This record asks which of 11 crystals that contain sulfur has a minimum direct gap of 3.1 eV, to within 0.1 eV. The minimum direct gap is calculated for one candidate at a time with LDA in GPAW. The crystal structures had been relaxed beforehand with PBE, not with the method used for these calculations.

Each candidate's mean atomic mass, known in advance, is as follows.

| candidate | structure | mean atomic mass (u) |
|---|---|---|
| KYS2 | R-3m | 48.03 |
| Zn3SeS2 | P3m1 | 56.54 |
| CaS | rock salt | 36.07 |
| MgS | P6_3mc | 28.18 |
| MgZnSeS | P3m1 | 50.18 |
| CdBi2S4 | I-42d | 94.09 |
| Mg3ZnSe3S | R3m | 50.91 |
| ZnBe3Se3S | R3m | 45.17 |
| WSiGeS6 | P2 | 52.99 |
| ZrTlCuS3 | Cmcm | 75.89 |
| LiInS2 | Pna2_1 | 46.47 |

Among crystals that contain sulfur, a higher mean atomic mass has mostly gone with a smaller minimum direct gap in earlier results. The search used this as a guide.

Starting with ZnBe3Se3S, the calculated minimum direct gap is 2.5 eV. As the result falls short of the target, the next candidate has a lower mean atomic mass. CaS (36.07 u) yields 3.1 eV. As this is close enough to the target of 3.1 eV, no further crystals were examined.